We sought the crystal among 14 crystals of space group C2/m whose Debye temperature is 391 K, within 10 K. The Debye temperature was calculated for one candidate at a time with PET-OMat-S in UPET 0.3.1.

The table below gives the known mean atomic mass for each candidate.

| candidate | mean atomic mass (u) |
|---|---|
| Ca5SeS4 | 40.8 |
| SrCaZn4P4 | 51.3 |
| W2MoSi4Ge2 | 80.1 |
| Co2PbAs2H2O10 | 37.5 |
| Si4Sn | 46.2 |
| Ru2PbAs2H2O10 | 42.4 |
| Nb5Ag3 | 98.5 |
| Zr5Hf2N7 | 65.1 |
| Al5Fe2Ni3 | 42.3 |
| Al5Co2Pt3 | 83.8 |
| NbWMo2 | 117.2 |
| TiNb2VO8 | 34.4 |
| CrMoB8 | 23.4 |
| Al5Ni | 32.3 |

The search is guided by a trend seen in earlier results for crystals of space group C2/m. In these, a higher mean atomic mass is mostly accompanied by a lower Debye temperature.

For the first candidate, Al5Ni, the Debye temperature came out as 429 K. The value was too high. The next candidate, Co2PbAs2H2O10, has a higher mean atomic mass of 37.5 u, and it gave 385 K. It is therefore the crystal that was looked for. The search required two runs.